At which strain along [001] under uniaxial stress does the transverse strain of LaYAl2O6 (P4/mmm) come to -0.395 %, within 0.040 %? The following runs with PBEsol in SIESTA 5.4.2 settle this. In this workflow the setting can take the values -1.6, -0.8, +0.8 and +1.6 % and nothing in between.

At -1.6 %, the first calculation gives 0.383 %.
So far the result is too high, and a crystal that is stretched in one direction usually shrinks across it. The search therefore moves to -0.8 %, on the side that corrects this, and obtains 0.190 %.
A linear estimate based on the last two runs points to about +1.62 %. At +1.6 %, the closest setting available, we obtain -0.379 %.
The result is within the tolerance, which ends the search.